Which of the crystals of space group F-43m that contain gold has the wanted mean nearest-neighbour distance

Here, 10 crystals of space group F-43m that contain gold are candidates, and the task is to find one whose mean nearest-neighbour distance is 2.5982 Å, within 0.0100 Å. Mean nearest-neighbour distance is calculated for each in turn with PBEsol in VASP. Known values of mean atomic mass for all candidates are as follows.

```
candidate	mean atomic mass (u)
LiGaCuAu	84
InCu4Au	94
MnInNiAu	106
LiInCuAu	96
LiTlCuAu	118
LuInCuAu	138
Sc2AuSn	101
ZnNiAuPt	129
MnAlFeAu	84
LiAlCuAu	74
```

The choice is guided by earlier results for crystals of space group F-43m that contain gold: those with a higher mean atomic mass mostly have a larger mean nearest-neighbour distance.

The search begins with LiTlCuAu, which gives 2.7423 Å. LiInCuAu follows, as its mean atomic mass of 96 u is lower and the last result was too high. The result is 2.7012 Å. Since the result is too high, LiGaCuAu is chosen for its lower mean atomic mass (84 u). It gives 2.6156 Å. Too high. Next comes LiAlCuAu, whose mean atomic mass is lower at 74 u, and it gives 2.6066 Å. This is within the tolerance of the target, so this crystal is the one sought.